Using rigid-ion Morse in LAMMPS, the biaxial strain in the (010) plane is varied until the in-plane stress of ZrO2 (P2_1/c) lies within 0.40 GPa of 2.64 GPa. Only the settings -1.6, -0.8, +0.8 and +1.6 % were available for the runs.

With the setting at +0.8 %, the first result is 1.48 GPa. It is known that more stretching needs more tensile stress. With the current value too low, this points to +1.6 %, and the result there is 2.59 GPa. This is within the tolerance, and the search ends after two runs.